Problem: find the share of Mg replaced by Ca for which the entropy at 298 K of Mg2Ge (antifluorite) equals 36.5 J/(K·mol of atoms) within a tolerance of 0.1 J/(K·mol of atoms). Calculations use PET-OMAD-S in UPET 0.3.1. Consider only 0, 12.5, 50, 75 and 100 %, since runs at any other setting are not possible here.

We begin at 12.5 % and obtain 31.3 J/(K·mol of atoms). Since the value is too low and one run does not fix the direction, a second point is taken at 50 %. It gives 32.8 J/(K·mol of atoms). Right direction, too small a step. At 100 % the calculation gives 36.8 J/(K·mol of atoms). The target lies between the results at 50 % and 100 %. The next run is therefore at 75 %, between them. It gives 36.5 J/(K·mol of atoms). This meets the target of 36.5 J/(K·mol of atoms) within the tolerance. The search ends after four runs.